The task: among 11 crystals of space group Pm-3m, find one with a maximum zone-centre phonon frequency without LO shift of 440.78 cm⁻¹, give or take 20.00 cm⁻¹. Each candidate is calculated separately with PBE, using VASP 6.6.1.

Here is the bulk modulus of each candidate, taken from earlier calculations.

\begin{tabular}{lr}
\hline
candidate & bulk modulus (GPa) \\
\hline
Ba3SiSe & 21.91 \\
Ti3NbN4 & 285.48 \\
Sc3InN & 106.06 \\
SnPb3O & 52.88 \\
Sc3GaC & 100.97 \\
YTi3N4 & 229.89 \\
TaNb3C4 & 308.02 \\
Sc3GaGe & 57.97 \\
Sc3InC & 98.19 \\
ZnCd3N & 60.23 \\
Sc3GaSi & 58.98 \\
\hline
\end{tabular}

For crystals of space group Pm-3m, earlier results show the bulk modulus and the maximum zone-centre phonon frequency without LO shift mostly rising together, so a higher bulk modulus suggests a higher maximum zone-centre phonon frequency without LO shift. That guides our choice.

As a first try we take ZnCd3N. The calculated maximum zone-centre phonon frequency without LO shift is 346.00 cm⁻¹. Since the result is too low, Sc3InN comes next. Its bulk modulus of 106.06 GPa is higher. The calculation gives 461.21 cm⁻¹. Drawing a straight line through the last two points, we expect the target near a bulk modulus of 97.93 GPa. The closest candidate left is Sc3InC, at 98.19 GPa. Its result is 433.39 cm⁻¹. The result is close enough, so the search can stop here with this crystal.